# A search among crystals of space group Cm for a chosen shear modulus

Among 15 crystals of space group Cm, I looked for one with a shear modulus of 46.09 GPa, within 3.00 GPa, calculating the shear modulus with PET-MAD-S 1.6 in UPET 0.3.1 for one candidate at a time. As a starting point, here are the mean nearest-neighbour distances of the candidates from earlier calculations.

| candidate | mean nearest-neighbour distance (Å) |
|---|---|
| Al3GaSb3As | 2.573 |
| Al2GaIn3N6 | 1.966 |
| TaNb5Sb6 | 2.799 |
| Al2In4As3N3 | 2.172 |
| Mg3Zn2CdSe3S3 | 2.444 |
| Zn3Cd2SeS4 | 2.389 |
| WMoAs2P2 | 2.365 |
| Ga2In3As2P3 | 2.452 |
| LuTa2AlSe8 | 2.444 |
| AlGa2Au3Te6 | 2.642 |
| Hf2Ti2SeS7 | 2.455 |
| Ga3AsPN | 2.119 |
| Be6Te5S | 2.308 |
| AlGaIn2B2As6 | 2.247 |
| AlGaIn3As2P3 | 2.442 |

Earlier results for crystals of space group Cm show that those with a larger mean nearest-neighbour distance mostly have a lower shear modulus. I used this to guide the choice of candidates.

I began with Hf2Ti2SeS7, whose shear modulus came out as 29.64 GPa.

As the value was too low, I moved to Be6Te5S, whose mean nearest-neighbour distance of 2.308 Å is smaller. It gave 42.90 GPa.

The last two results, taken on a straight line, point to a mean nearest-neighbour distance of about 2.273 Å. With 2.247 Å, AlGaIn2B2As6 comes nearest of the remaining candidates, and its result was 46.53 GPa.

This is the crystal sought. The search took three runs in total.